The aim is a shortest interatomic distance of 1.807 Å for AlB2 (P6/mmm), within 0.002 Å, and the biaxial strain in the plane normal to [001] needed for it is determined by calculation (PBE, the unnamed code). Runs are possible at 0, +1.49, +3.77 and +4.02 % and at no other settings.

A first run was made at 0 %, giving 1.736 Å.

Because stretching a crystal usually moves its atoms apart, a value that is too low indicates on which side the next setting should lie. The run is therefore made with +1.49 %. It gives 1.762 Å.

Drawing a straight line through the last two results gives about +4.07 % for the target. At +4.02 %, the nearest setting available, 1.806 Å was found.

As the target is reached within the tolerance, the search is stopped. Three runs were made in all.

All completed runs are given in the following table, listed in the order in which they were made.

```
strain (%)  shortest distance (Å)
0                           1.736
1.49                        1.762
4.02                        1.806
```